**The transverse speed of sound of Ir (fcc) as a function of share of Ir replaced by Rh**

The question here is which share of Ir replaced by Rh gives Ir (fcc) a transverse speed of sound of 3.37 km/s, within 0.02 km/s, and we settled it with PET-OMAD-S calculations in UPET. Calculations are available only at 0, 25, 50, 75 and 100 %, so the answer is limited to these settings.

A first calculation at 100 % yields 3.75 km/s. With the first run at an extreme setting giving too high a value, there was only one way to go, and 75 % was run next, giving 3.58 km/s. A linear estimate from the last two runs points to about 44 %. We used 50 %, as near to this as possible, and found 3.49 km/s. A straight line through the last two runs reaches the target at about 17 %. The nearest available setting is 25 %, which gives 3.43 km/s. The last step helped but did not go far enough, so 0 %, further along, came next and gave 3.38 km/s. This is within the tolerance, which ends the search after five runs.

For reference, the runs just described are summarised below in the order in which they were performed.

\begin{tabular}{lr}
\hline
share replaced (\%) & transverse speed of sound (km/s) \\
\hline
100 & 3.75 \\
75 & 3.58 \\
50 & 3.49 \\
25 & 3.43 \\
0 & 3.38 \\
\hline
\end{tabular}